This section identifies which of 9 point defects in crystals that contain thallium has a change in volume per atom of 2.5 %, within 0.1 %. The change in volume per atom is calculated for one candidate at a time with SevenNet-0 in SevenNet 0.13.0. Earlier calculations give the distance to the site's neighbours of each candidate, as listed in the following table.

```
candidate  crystal structure                                                              defect  mean distance to neighbours (Å)
Tl5Te3                I4/mcm                                           S-doped, cell of 32 atoms                            3.559
Li5Tl2                  R-3m                                          Ag-doped, cell of 28 atoms                            3.058
TlPbI3                  Cmcm                                          In-doped, cell of 30 atoms                            3.277
TlMo3Te3              P6_3/m                                                            16.7% Se                            2.673
Tl                       hcp  Sn-doped, −1% biaxial strain in the (0001) plane, cell of 36 atoms                            3.482
InTlP2S7                  C2                                                            16.7% Ge                            2.239
InTlTe2               I4/mcm                                                              25% Pb                            3.096
ScTlS2              P6_3/mmc                                           N-doped, cell of 32 atoms                            2.099
TlBiTe2                 R-3m                                          Ca-doped, cell of 28 atoms                            3.291
```

In earlier work on point defects in crystals that contain thallium, crystals with a larger distance to the site's neighbours were mostly found to have a larger change in volume per atom. The search uses this tendency to select candidates. Calculated first, Ag-doped Li5Tl2 has a change in volume per atom of -1.4 %. Since the result is too low, S-doped Tl5Te3 is chosen next for its larger distance to the site's neighbours (3.559 Å). Its calculation yields 2.5 %. With its result inside the tolerance, this crystal is the one sought, and no further candidates are examined.